Target: a band gap of 0.71 eV, within 0.05 eV, among 12 crystals of space group I-4m2. Method: r2SCAN in GPAW 26.7.0, one candidate per run. Before the search starts, the formation energy of the candidates is already available from earlier calculations. The values are collected here.

| candidate | formation energy (eV/atom) |
|---|---|
| In3SbP2 | −0.2923 |
| Zn2CdO3 | −1.4470 |
| Al2CuAsSe2 | −0.7026 |
| Ge5Sn | 0.0364 |
| ZrHfS4 | −1.7311 |
| AlGa2SbAs2 | −0.4148 |
| CaMgNF | −1.9998 |
| HfMoCN | −0.8154 |
| In2GeS4 | −0.4904 |
| GeBi2Te4 | −0.0537 |
| SrScSi4 | −0.3469 |
| Ga2InSb3 | −0.2307 |

Among crystals of space group I-4m2, a higher formation energy has mostly gone together with a smaller band gap in earlier results. The search uses this as a guide.

1. Zn2CdO3 is calculated first, and its band gap is 0.53 eV.
2. The value is too low. We move to a lower formation energy and take ZrHfS4 (−1.7311 eV/atom), which gives 0.74 eV.

This crystal is the one that was looked for, so the search ends here.